The target was a volume per atom of 16.86 Å³ for Au (fcc), within 0.01 Å³, reached by varying the biaxial strain in the (001) plane. The calculations used EAM in LAMMPS. Runs were possible only at -2.25, -1.5, -0.75 and 0 %.

A first calculation at 0 % returned 16.98 Å³.

The last value came out too high. As stretching a crystal usually gives it more volume, the appropriate side was clear, and −1.5 % produced 16.90 Å³.

A linear estimate from the last two runs put the target near −2.25 %. The run at −2.25 %, the closest setting available, gave 16.86 Å³.

That met the target of 16.86 Å³ within the tolerance, which closed the search.